Using PBE in the unnamed code, we search for the uniaxial strain along z at which the pressure of Ag (fcc) equals 2.1 GPa within 0.2 GPa. The available runs cover -3, -2, -1.5, -1, -0.5, +0.5, +1, +1.5, +2, +2.5 and +3 %, and no other settings.

Starting at −3 %, we obtain 3.0 GPa.

At this point the result is too high, and stretching a crystal lowers the pressure in it. The search therefore continues with −1.5 %, which yields 1.4 GPa.

Drawing a straight line through the last two results, we expect the target at about −2.16 %. We run at the closest available setting, −2 %, and get 2.0 GPa.

That is close enough to the target of 2.1 GPa, and we stop after three runs.

All runs so far are summarised below, listed in the order in which they were made.

| strain (%) | pressure (GPa) |
|---|---|
| −3 | 3.0 |
| −1.5 | 1.4 |
| −2 | 2.0 |